We search 10 films with (11-20) faces for one with an ionisation energy of 5.7 eV to within 0.1 eV, running PBE+D3 calculations in GPAW one candidate at a time. All calculations start from structures relaxed earlier with PBEsol. The table below lists the band gap for every candidate, taken from earlier calculations.

```json
[
  {"candidate": "SnGeSiC(11-20)", "crystal structure": "P3m1", "film": "3.7 Å", "band gap (eV)": 0.76},
  {"candidate": "Ca2SbCl(11-20)", "crystal structure": "P3m1", "film": "9.2 Å", "band gap (eV)": 1.31},
  {"candidate": "Cd2SnTeSe2(11-20)", "crystal structure": "P-3m1", "film": "4.2 Å", "band gap (eV)": 1.40},
  {"candidate": "GaInP2(11-20)", "crystal structure": "P3m1", "film": "4.0 Å", "band gap (eV)": 1.91},
  {"candidate": "Hg2AsI(11-20)", "crystal structure": "R3m", "film": "9.0 Å", "band gap (eV)": 1.40},
  {"candidate": "ZnS(11-20)", "crystal structure": "wurtzite", "film": "5.7 Å", "band gap (eV)": 2.89},
  {"candidate": "Mg2AsCl(11-20)", "crystal structure": "R3m", "film": "6.5 Å", "band gap (eV)": 0.64},
  {"candidate": "AlInSbAs(11-20)", "crystal structure": "R3m", "film": "8.7 Å", "band gap (eV)": 0.98},
  {"candidate": "AlGa2SbP2(11-20)", "crystal structure": "P3m1", "film": "4.0 Å", "band gap (eV)": 1.79},
  {"candidate": "SrAl2Si2(11-20)", "crystal structure": "P-3m1", "film": "8.4 Å", "band gap (eV)": 0.44}
]
```

We let earlier results for films with (11-20) faces guide the choice. In those, the ones with a larger band gap mostly have a higher ionisation energy. Our first calculation is for SrAl2Si2(11-20), and it gives an ionisation energy of 3.7 eV. Since the result is below the target, we pick a crystal with a larger band gap, namely ZnS(11-20) (2.89 eV). It gives 6.2 eV. We need to come down, so we try a smaller band gap: GaInP2(11-20) at 1.91 eV, which gives 5.7 eV. That lies close enough to 5.7 eV, so this is the crystal the search was meant to find.